## Determination of the pressure yielding a specified lattice parameter a for ZrPCl (P-4m2)

The question is at which pressure the lattice parameter a of ZrPCl (P-4m2) comes to 4.4079 Å, within 0.0010 Å. It was answered by calculations with PBEsol using VASP 6.6.1. Only the values 0, 0.5, 1 and 2 GPa can be sampled in the calculations.

A first run was made at 1 GPa and gave 4.4216 Å. The result up to this point was too high. This, together with the fact that pressure usually shortens the lattice parameters, led to 2 GPa being calculated next, and 4.4076 Å was obtained. With this, the target was reached to within the tolerance after two runs in total. By interpolation between the runs, a value of exactly 4.4079 Å would be reached at about 1.979 GPa.